Identifying, among crystals that contain lead, a crystal with a specified density of states near the Fermi level

The search covers 16 crystals that contain lead, of which one with a density of states near the Fermi level of 0.27 states/eV per atom, to within 0.02 states/eV per atom, is required. Each candidate is calculated individually with PBE in the unnamed code.

Each candidate is listed below with its mean atomic mass, which does not need to be calculated.

\begin{tabular}{lr}
\hline
candidate & mean atomic mass (u) \\
\hline
Sc2CuPbO6 (P-6m2) & 45.67 \\
YPt2PbP (P4/nmm) & 143.45 \\
Si3Ge3Pb2C2 (R3m) & 74.06 \\
SiPb3 (R3m) & 162.42 \\
PbBi (P4/mmm) & 208.09 \\
La4InSnPb4 (P4/m) & 161.80 \\
Sr2NbPbO6 (P4mm) & 57.13 \\
Cd2PbP2 (P-4m2) & 98.79 \\
NbPb2BiO6 (P4/mmm) & 81.23 \\
GePb4C3 (P-43m) & 117.18 \\
Mn2HgPb (P4/mmm) & 129.42 \\
Ge2Pb3C (P3m1) & 129.81 \\
Ge3Pb (P-4m2) & 106.27 \\
Pd3Pb2As (R-3m) & 134.76 \\
Na2Au2GePb (Cm) & 119.96 \\
Pt5PbSb (P4/mmm) & 186.34 \\
\hline
\end{tabular}

Earlier results for crystals that contain lead show that those with a higher mean atomic mass mostly have a higher density of states near the Fermi level, and this guides the choice of candidates.

1. For GePb4C3, the first candidate, the calculation yields 0.20 states/eV per atom.
2. The result lies below the target. A candidate with a higher mean atomic mass is therefore selected, namely Ge2Pb3C, at 129.81 u, and its calculation yields 0.28 states/eV per atom.

The result matches the target of 0.27 states/eV per atom, so this crystal is the one sought.